Target: an electron affinity of 2.0 eV, within 0.1 eV, among 11 films with (110) faces. Each candidate is calculated in turn with PBEsol in VASP. Known values of the band gap, from earlier calculations, are as follows.

<table>
<tr><th>candidate</th><th>crystal structure</th><th>film</th><th>band gap (eV)</th></tr>
<tr><td>CuInS2(110)</td><td>I-42d</td><td>7.8 Å</td><td>0.74</td></tr>
<tr><td>GaAlP2(110)</td><td>I-42d</td><td>9.6 Å</td><td>0.89</td></tr>
<tr><td>InBi(110)</td><td>zinc blende</td><td>4.7 Å</td><td>0.73</td></tr>
<tr><td>Cs2NiO2(110)</td><td>I4/mmm</td><td>12.3 Å</td><td>0.94</td></tr>
<tr><td>Sn(110)</td><td>diamond</td><td>6.9 Å, H-capped</td><td>0.78</td></tr>
<tr><td>ZnSe(110)</td><td>zinc blende</td><td>11.9 Å</td><td>1.71</td></tr>
<tr><td>Li3Al3H2F10(110)</td><td>–</td><td>9 Å, H at the surface</td><td>5.54</td></tr>
<tr><td>HgS(110)</td><td>zinc blende</td><td>6.3 Å</td><td>0.85</td></tr>
<tr><td>BaS(110)</td><td>rock salt</td><td>20.2 Å</td><td>1.53</td></tr>
<tr><td>TiSnS4(110)</td><td>Imma</td><td>7.5 Å</td><td>0.59</td></tr>
<tr><td>SiC(110)</td><td>zinc blende</td><td>12.3 Å, H-capped</td><td>1.69</td></tr>
</table>

Among films with (110) faces, a larger band gap has mostly gone with a smaller electron affinity in earlier results, and the search uses this as a guide.

Run 1: BaS(110), with 2.3 eV. Too high. Moving to a larger band gap, the next candidate is ZnSe(110) (1.71 eV), which gives 4.0 eV. ZnSe(110) goes against the rule of thumb, showing that band gap does not fully determine the result. Further candidates follow. Next, Li3Al3H2F10(110), picked for its larger band gap of 5.54 eV because the last value was too high. It returns 2.0 eV. Target of 2.0 eV met. This crystal is the one the search was after.